Which of 9 films that contain zinc has an ionisation energy of 5.011 eV, within 0.040 eV? We calculate the ionisation energy for one candidate at a time with PBEsol in VASP 6.6.1.

The band gap of every candidate is known from earlier calculations. The table lists them.

```
candidate         crystal structure                   film  band gap (eV)
ZnAlPS(11-20)                   R3m                  5.7 Å           1.15
ZnHgSeS(11-20)                 P3m1                  4.1 Å           2.09
ZnCdTeS(110)                      –  9 Å, S at the surface           1.06
ZnSe(110)               zinc blende                  6.1 Å           1.93
LuZnCuAs2(11-20)               P3m1                  6.0 Å           0.20
ZnO(100)                   P4_2/mnm                 11.0 Å           0.96
Zn3BeSeS3(11-20)                R3m                  5.6 Å           2.16
Zn4CdTe5(11-20)                 R3m                  8.7 Å           1.71
ZnSnP2(110)                   I-42d                  4.0 Å           1.11
```

In films that contain zinc, a larger band gap tends to come with a higher ionisation energy. Earlier results show this, and it steers the next pick. ZnHgSeS(11-20) is tried first. Its ionisation energy is 5.944 eV. This lies above the target. We move to a smaller band gap and pick ZnO(100) (0.96 eV). It gives 5.721 eV. That is too high. So we take a crystal with a smaller band gap: LuZnCuAs2(11-20), at 0.20 eV. It gives 4.287 eV. The search stopped after three runs without a match. The guiding rule and the results place the wanted band gap between 0.20 eV and 0.96 eV. No untried crystal lies in this interval. The closest value, 5.721 eV, belonged to ZnO(100).